To find which of 11 crystals that contain gallium has a volume per atom of 25.18 Å³ within 0.70 Å³, calculations with PET-OMat-S in UPET were carried out candidate by candidate.

For all candidates, the mean atomic mass is known in advance, as listed below.

```
candidate	structure	mean atomic mass (u)
AlGa6As4N3	R3m	56.2
Ga3As2N	Cmc2_1	62.2
Al2Ga2InAs2P3	Cm	55.1
Zr4Hf8Al3Ga	Fmm2	121.5
Sc4AlGaN6	C2/m	30.0
GaIn3BiAs3	Amm2	106.0
AlGaIn2As4	Pmm2	78.3
GaIn2Te2Se	Immm	105.6
Al3GaP4	Amm2	34.3
LaGa2	P6/mmm	92.8
ScAlGa6N8	C2/m	37.6
```

In the search, use was made of the tendency, seen in earlier results for crystals that contain gallium, of a higher mean atomic mass to go mostly with a larger volume per atom. The first candidate is AlGaIn2As4, whose volume per atom was calculated as 26.53 Å³. The target having been exceeded, AlGa6As4N3 was chosen for its lower mean atomic mass of 56.2 u. Its calculation gave 18.25 Å³. As the value fell short of the target, Ga3As2N, whose mean atomic mass is higher at 62.2 u, was calculated next and gave 18.82 Å³. A mean atomic mass between 62.2 u and 78.3 u was indicated for the wanted crystal by the results obtained so far and by the rule that guided the search. No remaining candidate has a mean atomic mass within that range, and the search was concluded with no crystal found after three runs. The closest value among the crystals examined was 26.53 Å³, for AlGaIn2As4.